Screening crystals of space group I-4m2 for a chosen minimum direct gap

Which of 12 crystals of space group I-4m2 has a minimum direct gap of 0.86 eV, within 0.10 eV? To answer this, the minimum direct gap was calculated one candidate at a time using PBEsol in VASP 6.6.1. The volume per atom of each candidate is already known from earlier calculations and is listed in the table below.

```
candidate,volume per atom (Å³)
MgHg2S3,24.446
Zn5Se2S3,20.462
ZrHfO4,13.989
LaTaGe2O8,12.606
Pb5TeSe4,40.436
Si4Ge5Sn,22.539
Al2GaSbAs2,24.912
ZrTiO4,12.774
Al3Ga4As6P,22.418
Pb5SeS4,35.761
ScAlIn2N4,11.290
RbScH4,15.677
```

Earlier results for crystals of space group I-4m2 show that those with a larger volume per atom mostly have a smaller minimum direct gap, and this trend was used to guide the choice of candidates.

The search begins with LaTaGe2O8, for which the calculation gives 3.07 eV.

This is too high, so the next candidate should have a larger volume per atom: Al2GaSbAs2, with a volume per atom of 24.912 Å³, which gives 0.88 eV.

This meets the target of 0.86 eV within the tolerance, so the search ends with this crystal after two runs.